For TaNbSeS3 (P3m1), we searched for the biaxial strain in the (0001) plane yielding a volume per atom of 19.1 Å³ within 0.1 Å³, with each run calculated at the PBE+D3(BJ) level in GPAW 26.7.0. Runs can be carried out only at -0.8, 0, +0.8 and +1.6 %, with no intermediate settings.

At +1.6 %, the initial run returns 19.9 Å³. So far the value is too high. It is known that stretching a crystal usually gives it more volume, and the search therefore continues with +0.8 %, for which we obtain 19.6 Å³. From a straight line through the last two points, the target should lie at roughly -0.53 %. The run at -0.8 %, the nearest setting available, yields 19.1 Å³. The result lies close enough to 19.1 Å³ to fall within the tolerance, and no further runs are needed.

Each of the runs mentioned above appears in the table below, which preserves the order of execution.

| strain (%) | volume per atom (Å³) |
|---|---|
| 1.6 | 19.9 |
| 0.8 | 19.6 |
| -0.8 | 19.1 |